The goal was to find, among 13 crystals that contain tellurium, a crystal with a density of 4.792 g/cm³, give or take 0.200 g/cm³. Candidates were calculated one by one with PBEsol in VASP.

Each candidate's mean atomic mass was already available and is listed below.

| candidate | structure | mean atomic mass (u) |
|---|---|---|
| K2Ga2TeSO2 | Pmm2 | 51 |
| In2Sb2Te5Se | Cm | 119 |
| Mg6TeSe5 | P31m | 56 |
| Zr2FeBiTe2 | P-4m2 | 117 |
| Sc4TeSeO4 | Cmmm | 45 |
| Li2InPTe | P4/mmm | 57 |
| Mg2Ag4SiGeTe8 | C2 | 100 |
| FePb2TeO6 | Fm-3m | 69 |
| LaTe | rock salt | 133 |
| ZrGeTe | P4/nmm | 97 |
| Cd4TeSe2S | P-42m | 96 |
| AlInTe3 | R-3 | 105 |
| CdHg2Te3 | I-4m2 | 149 |

This rule held for crystals that contain tellurium in earlier results: those with a higher mean atomic mass mostly had a higher density. It shaped the order of the search.

The calculation for ZrGeTe, the first candidate, gave 7.656 g/cm³.

That was too high, so the next candidate had a lower mean atomic mass: Sc4TeSeO4, with 45 u. It gave 4.925 g/cm³.

The match was close enough to 4.792 g/cm³, and the search among the crystals ended with this one.